The aim is to find which of 11 crystals that contain silicon has a transverse speed of sound of 4.451 km/s, to within 0.100 km/s. The transverse speed of sound is calculated for one candidate at a time with PBEsol in CP2K 2026.2.

Earlier calculations give the following values of volume per atom for the candidates.

```
candidate                  volume per atom (Å³)
NbCoSi (half-Heusler)                    14.558
Si11Ge3 (R3m)                            20.939
SnSiO4 (F-43m)                           22.742
MoSiC2 (P3m1)                            11.543
SiGeO4 (Cmmm)                             8.830
SrSiO3 (cubic perovskite)                 9.951
TiCoSi (half-Heusler)                    14.022
SrPtSi3 (I4mm)                           18.287
SiGe9 (I-4m2)                            23.404
SiC2 (P3m1)                               8.906
TiSiO4 (F222)                            16.667
```

Among crystals that contain silicon, a larger volume per atom has mostly gone with a lower transverse speed of sound in earlier results. This trend is used to choose which candidate to try.

The search starts with SiGe9, which gives 3.041 km/s. This is too low, so a crystal with a smaller volume per atom comes next: TiSiO4, whose volume per atom is 16.667 Å³. It gives 3.164 km/s. The result lies below the target. The next choice, TiCoSi, has a smaller volume per atom of 14.022 Å³ and gives 3.139 km/s. With TiCoSi the value drifted away from the target instead of approaching it. This indicates that the volume per atom is not the whole story, and the search continues. With the value below the target, a candidate with a smaller volume per atom is needed, and SiC2 (8.906 Å³) gives 7.985 km/s. A straight line through the two most recent results gives an estimated volume per atom of 12.637 Å³ for the target. MoSiC2, whose volume per atom of 11.543 Å³ is the nearest available, gives 4.409 km/s. That matches the target of 4.451 km/s to within tolerance, so this crystal is the one sought, found after five runs.